### Screening crystals that contain aluminium for a chosen elastic constant C11

Which of these 9 crystals that contain aluminium has an elastic constant C11 of 116.7 GPa, within 5.0 GPa? We calculate the elastic constant C11 one candidate at a time with PET-OMAD-S+D3(BJ) in UPET.

Earlier calculations give the volume per atom of each candidate. The table below lists them.

```
candidate   structure  volume per atom (Å³)
AlGaIn4N6        P3m1                13.703
Al3SbP2          P3m1                22.374
AlGaIn4P6        P3m1                23.008
GaAlSb2         P-4m2                27.852
GaAlAs2         P-4m2                22.136
AlGaIn4As6       P3m1                25.584
AlGaPN           P3m1                14.642
AlGa2As2N       I-4m2                17.901
AlB5P6          P-6m2                16.424
```

In earlier results for crystals that contain aluminium, the elastic constant C11 was mostly lower where the volume per atom was larger. This tells us which candidate to try next.

We start with AlB5P6: 327.8 GPa. Above the target, so a larger volume per atom is next: GaAlSb2 with 27.852 Å³. Result: 98.2 GPa. The linear estimate from the last two results is a volume per atom of about 26.931 Å³. Of those left, AlGaIn4As6 is nearest at 25.584 Å³: 100.5 GPa. Since that is too low, we choose AlGaIn4P6, with a smaller volume per atom of 23.008 Å³, and obtain 118.1 GPa. The search stops with this crystal, since it is the one we were looking for.